This section searches for the pressure that gives Si6SnC7 (R3m) a band gap of 0.96 eV, within 0.01 eV, using r2SCAN in VASP. The geometries used here come from an earlier relaxation with PBE. The available settings are 0, 2, 4 and 8 GPa. Calculations at any other setting cannot be requested.

The first run, at 0 GPa, gives 1.02 eV. The first run used the setting at one end of the available range, and its result was too high. That leaves only the settings on one side, so the workflow moves on to 4 GPa, which gives 0.96 eV. This meets the target within the tolerance, and the search is complete after two runs.